The target is a volume per atom of 11.31 Å³ for SrCaRu2O6 (I-42m), within 0.01 Å³. The setting to vary is the strain along [100] under uniaxial stress. Each run uses LDA in VASP. Runs are possible only at -2, -1, 0, +1 and +2 %.

The calculation at -2 % comes first. It gives 11.21 Å³. The value so far is too low. We know that stretching a crystal usually gives it more volume. So the next setting is 0 %. It gives 11.28 Å³. A linear estimate from the last two runs gives about +0.9 %. The closest setting we can use is +1 %. The result is 11.31 Å³. This is within the tolerance of the target value. We stop here after three runs.